Among 11 crystals that contain lead, a crystal is sought whose mean nearest-neighbour distance is 2.99 Å, to within 0.03 Å. For this purpose the mean nearest-neighbour distance is calculated candidate by candidate with PET-MAD-S 1.6 using UPET.

The table below lists the known mean atomic mass of each candidate.

```
candidate     structure  mean atomic mass (u)
Pb2TeS           P4/mmm                   144
CaPb2              Pnma                   151
Ga2SnPbAs2P2         Cm                    85
Ba2ZrPbO6         Fm-3m                    67
Pb4P             I4/mmm                   172
Zn2Pb4Te5Se          Pm                   140
MgPb2TeSe2        P-3m1                   121
Pb4TeSe3          Pm-3m                   149
Pb4Se3S          P4/mmm                   137
MoPb2            P6_222                   170
RbTlPb2I6        P4/mmm                   147
```

Among crystals that contain lead, earlier results indicate that the mean nearest-neighbour distance is mostly larger where the mean atomic mass is higher. The candidates are selected with this in mind.

The first candidate is Ba2ZrPbO6, for which a mean nearest-neighbour distance of 2.28 Å is obtained. Since the value falls short of the target, a candidate with a higher mean atomic mass is chosen, namely Zn2Pb4Te5Se (140 u). The calculation yields 2.82 Å. A straight line through the last two results places the target at a mean atomic mass of about 163 u. Of the candidates left, MoPb2 comes nearest, with 170 u, and it gives 2.97 Å. This crystal is therefore the one that was sought, and the search ends.